This search looks for the pressure at which the lattice parameter c of Cu2HgSiS4 (I-42m) comes to 9.79 Å, to within 0.02 Å. PET-MAD-S 1.6+D3(BJ) calculations, run in UPET. Only 0, 2, 4, 6 and 8 GPa are open for calculation.

Run 1: 4 GPa, result 9.98 Å. As pressure usually shortens the lattice parameters, a value that is too high calls for a step toward 6 GPa. That run gives 9.88 Å.

A straight line through the last two runs reaches the target near 7.8 GPa. Nearest available setting 8 GPa gives 9.79 Å. The target is met within tolerance after three runs. No further runs.

Below is each run from this entry, listed in the order it was made.

```
pressure (GPa)  c (Å)
4                9.98
6                9.88
8                9.79
```